Here the share of Li replaced by Na is varied until the Young's modulus of LiH (rock salt) comes to 54 GPa, allowing 2 GPa either way. Each run is a PBEsol calculation in Quantum ESPRESSO 7.5. Of all the settings one might want, only 0, 25, 75 and 100 % can actually be computed.

At 0 % the result is 95 GPa. At an end of the range, the first value was too high. There is nothing further out to try, so the search steps inward to 75 %, where the value is 53 GPa. That is within tolerance of the target, so the search stops here.